## Adjusting thickness of a film with (111) faces to reach a chosen electron affinity in Li2Se (antifluorite)

This search looks for the thickness of a film with (111) faces at which Li2Se (antifluorite) reaches an electron affinity of 0.946 eV, within 0.010 eV. I ran the calculations with PBE0@PBE in GPAW 26.7.0. All structures used here had first been relaxed with PBEsol. Calculations can be carried out at 3.4, 6.9, 10.3 and 13.7 Å and at no other setting.

The first run, at 13.7 Å, gave 0.814 eV. I started at the end of the available range and got a value that was too low. That leaves only the settings on one side, and I continued with 6.9 Å, which gave 0.944 eV. The result lies within the tolerance of the target, so no further runs are needed.